Calculations with PBE in GPAW 26.7.0 were performed for one candidate at a time, to identify which of 14 films with (100) faces has a net spin moment per atom of 0.900 μB within 0.040 μB.

The candidates and their densities of states near the Fermi level, as obtained in earlier calculations, are as follows.

```
candidate         crystal structure                     film  DOS within 0.2 eV of the Fermi level (states/eV per atom)
VAl3(100)                    I4/mmm                    7.5 Å                                                        0.6
KMnP(100)                    P4/nmm                    9.5 Å                                                        0.6
Fe2SiGe(100)                   P2_1                    4.6 Å                                                        0.7
Co2PtRuSi4(100)                   –   9 Å, Pt at the surface                                                        0.6
TiFeSb4(100)                   I422                   10.0 Å                                                        0.7
Co2Cu4Ag(100)                  C2/m                   10.5 Å                                                        0.8
AlCo3Ni2Ir2(100)                  –  10 Å, Al at the surface                                                        1.3
BaCoCuAs2(100)                I-4m2                    6.2 Å                                                        0.7
MnFeGe4(100)                   I422                    8.9 Å                                                        0.7
AlCo2Ni(100)                 I4/mmm                    5.3 Å                                                        1.3
FeCoB2(100)                  Pmn2_1                    7.5 Å                                                        0.6
FeNi3(100)                   I4/mmm                    5.3 Å                                                        1.2
CoNiPt(100)                    Imm2                    5.3 Å                                                        1.3
V2SeO3(100)                       –   9 Å, Se at the surface                                                        0.5
```

Among films with (100) faces, a higher density of states near the Fermi level has mostly gone with a larger net spin moment per atom in earlier results, and the selection was made accordingly.

Starting with FeCoB2(100), the net spin moment per atom comes out as 0.296 μB.

To raise the result, a candidate with a higher density of states near the Fermi level was selected: FeNi3(100), with 1.2 states/eV per atom. It gives 1.228 μB.

To lower the result, a candidate with a lower density of states near the Fermi level was selected: Co2Cu4Ag(100), with 0.8 states/eV per atom. It gives 0.503 μB.

The search was stopped after three runs. According to the results so far and the rule used to select candidates, the sought crystal should have a density of states near the Fermi level in the range 0.8 states/eV per atom to 1.2 states/eV per atom. No untried candidate lies in this range, and the closest value obtained was 1.228 μB, for FeNi3(100).